# Selecting one of the crystals that contain titanium by its bulk modulus

Target: a bulk modulus of 152 GPa, within 3 GPa. Candidates: 11 crystals that contain titanium. Each is calculated with MACE-MPA-0 in MACE, one at a time. Earlier calculations provide the volume per atom for all candidates. They are listed here.

| candidate | structure | volume per atom (Å³) |
|---|---|---|
| Ti3NbCo8 | R3m | 12.576 |
| TiAlNi4 | F-43m | 12.322 |
| Sr2TiO4 | I4/mmm | 14.001 |
| Ti12AlIn3N4 | Im-3m | 14.699 |
| TiFeP | half-Heusler | 13.742 |
| TiNbV2Si8 | Pmm2 | 13.706 |
| LiLaTi2O6 | P4/mmm | 11.864 |
| TiSiSn2O8 | Pm | 10.899 |
| ZrTiGe | I4/mmm | 18.472 |
| Zr4Ti3VSi8 | Pm | 16.116 |
| TiTa2SiC2 | P-3m1 | 12.707 |

For crystals that contain titanium, a larger volume per atom mostly goes with a lower bulk modulus. The choice of candidate follows this. We start with TiSiSn2O8, which gives 197 GPa. The result exceeds the target. We move to Sr2TiO4, with a larger volume per atom of 14.001 Å³, and get 120 GPa. A linear estimate from the last two results gives a volume per atom of about 12.712 Å³. The closest remaining candidate is TiTa2SiC2 (12.707 Å³), which gives 185 GPa. Linear estimate: a volume per atom of about 13.364 Å³. Nearest candidate left: TiNbV2Si8, with 13.706 Å³. Result: 145 GPa. The search ends without a match. Based on the results so far and the search rule, the wanted crystal should have a volume per atom between 12.707 Å³ and 13.706 Å³. No untried candidate falls in that range. The closest result was for TiNbV2Si8, at 145 GPa.